## Which of the films with (110) faces has the wanted surface energy

Our goal is a crystal with a surface energy of 2.5 J/m², allowing 0.1 J/m² either way. There are 8 films with (110) faces to choose from, and each calculation, done with PET-OMat-S in UPET, covers one of them.

From earlier calculations we already know the mean nearest-neighbour distance of every candidate:

| candidate | crystal structure | film | mean nearest-neighbour distance (Å) |
|---|---|---|---|
| GaSb(110) | zinc blende | 17.3 Å | 2.6823 |
| SiN2(110) | Pa-3 | 7.9 Å | 1.6005 |
| ThPdSn(110) | half-Heusler | 14.2 Å | 2.8662 |
| Ca(110) | fcc | 9.6 Å | 3.8495 |
| Al2CoRh(110) | P4/mmm | 8.3 Å | 2.4736 |
| Pb6Te2SeS3(110) | P2/m | 11.5 Å | 2.8679 |
| Ni(110) | fcc | 8.6 Å | 2.4091 |
| Hf2NiRu(110) | P4/mmm | 4.5 Å | 2.5676 |

Earlier results for films with (110) faces show that those with a larger mean nearest-neighbour distance mostly have a lower surface energy. We use this to guide the choice. First up is SiN2(110), with a result of 4.1 J/m². That's above the target. Next is Ni(110), whose mean nearest-neighbour distance is larger at 2.4091 Å, and it gives 2.5 J/m². This crystal fits the target, and the search is done.